This search fixes the pressure for which FeCo (Cmmm) reaches a lattice parameter c of 3.9348 Å, give or take 0.0020 Å. Calculations: PBEsol, VASP. We can run the calculations only at 0, 2, 4, 6 and 8 GPa.

We begin with 6 GPa, which yields 3.9087 Å. We know that pressure usually shortens the lattice parameters. With the value too low, the next setting is 4 GPa, and it returns 3.9182 Å. A straight line through the last two runs reaches the target at about 0.5 GPa. The nearest available setting is 0 GPa, and it gives 3.9385 Å. The runs at 0 GPa and 4 GPa enclose the target. At 2 GPa, between the two, we obtain 3.9281 Å. Neither 0 GPa nor 2 GPa gives a result within the tolerance of the target value, although 3.9348 Å lies between them and the two settings are neighbours. 0 GPa is closer, at 3.9385 Å. Drawing a straight line between the two results, the target falls at about 0.7 GPa.